Locating a desired substitution energy among tungsten-doped crystals that contain oxygen

I searched 8 tungsten-doped crystals that contain oxygen for a substitution energy of 2.444 eV within 0.200 eV. The substitution energy of each candidate was computed individually with r2SCAN in the unnamed plane-wave code. I list below the distance to the site's neighbours of the candidates, as known from earlier calculations.

| candidate | crystal structure | defect | mean distance to neighbours (Å) |
|---|---|---|---|
| BaTiO3 | P4mm | W-doped, cell of 40 atoms | 1.950 |
| MgMoO4 | C2/m | W-doped, cell of 24 atoms | 1.778 |
| MgMn2O8 | – | W-doped, sheet, cell of 33 atoms | 1.776 |
| Ba2Nb5O9 | P4/mmm | W-doped, cell of 32 atoms | 2.076 |
| Ti4O5 | I4/m | W-doped, cell of 36 atoms | 2.124 |
| ScV2AgO7 | C2 | W-doped, cell of 33 atoms | 1.801 |
| Mg3Nb6O11 | P-3m1 | W-doped, cell of 40 atoms | 2.100 |
| BaMoO4 | I4_1/a | W-doped, cell of 24 atoms | 1.783 |

The choice was guided by earlier results for tungsten-doped crystals that contain oxygen, in which a larger distance to the site's neighbours mostly came with a higher substitution energy. A first calculation for W-doped Ti4O5 gave 4.659 eV. As the result was above the target, the next candidate needed a smaller distance to the site's neighbours. W-doped BaTiO3, with 1.950 Å, gave 3.697 eV. To bring the value down, I chose W-doped BaMoO4, whose distance to the site's neighbours is smaller at 1.783 Å. Its result was −0.683 eV. As the result was below the target, the next candidate needed a larger distance to the site's neighbours. W-doped ScV2AgO7, with 1.801 Å, gave 1.910 eV. The search ended without a match. From the results so far and the rule that guided the search, the wanted crystal should have a distance to the site's neighbours between 1.801 Å and 1.950 Å, yet none of the untried candidates falls in that range. The closest result was that of W-doped ScV2AgO7, at 1.910 eV.